Finding the strain along [010] under uniaxial stress that gives ZnCdW2O8 (P2) a chosen transverse strain

Suppose we need the transverse strain of ZnCdW2O8 (P2) to be 0.44 %, to within 0.10 %. At which strain along [010] under uniaxial stress does that happen? Calculations with LDA in VASP can tell us. For this question, the allowed settings are -3, -1.5, +1.5 and +3 %. A run at any other setting is not possible.

To begin, a run at +3 % yields -0.94 %. So far the value is too low. Since a crystal that is stretched in one direction usually shrinks across it, the next setting should lie on the side this points to, so we try +1.5 %. It gives -0.49 %.

Next, we draw a straight line through the last two points. It meets the target near -1.6 %, so we run at -1.5 %, the closest setting, and get 0.50 %. This result is close enough to the target of 0.44 %, and the search stops here after three runs.

Below, each run from the steps above appears once, in the same order as in the text.

```json
[
  {"strain (%)": 3, "transverse strain (%)": -0.94},
  {"strain (%)": 1.5, "transverse strain (%)": -0.49},
  {"strain (%)": -1.5, "transverse strain (%)": 0.50}
]
```